### Finding a crystal with a chosen volume per atom among crystals of space group P4/mmm

There are 13 crystals of space group P4/mmm to choose from. The target is a volume per atom of 14.268 Å³, with a tolerance of 0.100 Å³. The candidates are calculated one after another with CHGNet 0.3.0 in the chgnet package.

The mean atomic mass is already known for every candidate. It is listed in the table below.

```
candidate  mean atomic mass (u)
CaCoCO2                   28.60
Ca2TiVO6                  27.50
MgMnF4                    25.87
Al2NiPt                   76.93
PdPt                     150.75
Sr2TiMnO6                 37.40
TiAg2MoO6                 45.56
Fe2CoPd                   69.26
IrRu                     146.64
La2AlRuO6                 50.19
Sr2ScVO6                  36.71
BaSrHf2O6                 67.79
NiRu                      79.88
```

The choice of candidate follows earlier results. For crystals of space group P4/mmm, the mean atomic mass and the volume per atom mostly rise together.

The first candidate is Sr2ScVO6. Its volume per atom comes out as 12.801 Å³. This result is too low. So the next candidate should have a higher mean atomic mass. I chose NiRu, with a mean atomic mass of 79.88 u. It gives 12.326 Å³. Against the rule of thumb, NiRu moved the result away from the target. This shows that the mean atomic mass is not all that counts. The search is not finished yet. Since the value is too low, the search moves to a higher mean atomic mass. The next candidate is IrRu, with 146.64 u. It gives 14.214 Å³. This crystal meets the target. No further candidates need to be checked.